15 crystals that contain lithium are candidates. Target formation energy: −0.6508 eV/atom, within 0.0800 eV/atom. Each is calculated in turn with LDA in Quantum ESPRESSO. Each candidate already has a calculated mean nearest-neighbour distance, listed below.

| candidate | structure | mean nearest-neighbour distance (Å) |
|---|---|---|
| Li4I3Br | Pm-3m | 2.850 |
| Li2Y | cubic Laves | 3.016 |
| Li2CuAs | P6_3/mmc | 2.452 |
| LiAgPtSn | F-43m | 2.738 |
| LiCdAuSn | F-43m | 2.859 |
| LiAgS | Cmcm | 2.369 |
| LiSi2N3 | Cmc2_1 | 1.758 |
| NaLiTaNbO6 | R3 | 1.960 |
| NaLi7O4 | P-43m | 1.983 |
| LiCdAu2Pt4 | Pmmm | 2.715 |
| KLi2BN2 | I4/mmm | 1.823 |
| LiHfPd2 | Heusler | 2.701 |
| RbLiS | P4/nmm | 2.731 |
| LiBr2F | P4/mmm | 2.351 |
| LiLa | CsCl type | 3.243 |

The choice is guided by earlier results for crystals that contain lithium: where the mean nearest-neighbour distance is larger, the formation energy is mostly higher.

NaLi7O4 first: −1.9586 eV/atom.

That is too low, so the next candidate has a larger mean nearest-neighbour distance: LiHfPd2, with 2.701 Å. It gives −0.6417 eV/atom.

This crystal lies within tolerance of the target, and the search is complete.